Target: a band gap of 2.684 eV, within 0.100 eV. Candidates: 15 crystals of four elements. Each is calculated in turn with SCAN in GPAW. Before these calculations, all structures were relaxed with PBEsol. Known mean atomic masses of the candidates:

| candidate | mean atomic mass (u) |
|---|---|
| ScGaInN3 (P3m1) | 45 |
| Al2GaIn2Sb5 (C2) | 96 |
| Pb3TeSeS (I4mm) | 143 |
| LaNiPtSi2 (I4mm) | 90 |
| SrZrAl2O6 (P4/mmm) | 33 |
| SrGaSnH (P3m1) | 69 |
| BaTi2PbO6 (Amm2) | 54 |
| Ga2SbAsP2 (Imm2) | 66 |
| BaGe2PbO6 (P4/mmm) | 59 |
| Si3Ge5Sn3C (P3m1) | 68 |
| Mg2ZnCdSe4 (Pm) | 68 |
| AlGaB2N4 (Cm) | 22 |
| Al6Sb3As2P (Cm) | 59 |
| Cs2TaNbO6 (Fm-3m) | 64 |
| ZrTiPb2O6 (P4/mmm) | 65 |

For crystals of four elements, earlier results link the mean atomic mass to the band gap. A higher mean atomic mass mostly means a smaller band gap. Candidates are chosen accordingly.

First, ZrTiPb2O6 is tried. Its band gap is 2.066 eV. The value lies below the target. So the next candidate should have a lower mean atomic mass. BaTi2PbO6 is chosen, at 54 u. Its result is 2.675 eV. Its value meets the target of 2.684 eV within the tolerance. The search stops with this crystal.